This search varies the pressure for Ir (hcp). The target lattice parameter a is 2.7128 Å, within 0.0020 Å. Each run is a calculation with r2SCAN in VASP 6.6.1. Runs are possible only at 0, 5, 10, 15 and 20 GPa.

At 0 GPa, the first run gives 2.7359 Å. The value is too high. We know that pressure usually shortens the lattice parameters. So we move to 5 GPa. The result is 2.7238 Å. A linear estimate from the last two runs gives about 9.5 GPa. The run is made at 10 GPa, the nearest setting. Result: 2.7125 Å. This lies within the tolerance. The search is complete after three runs.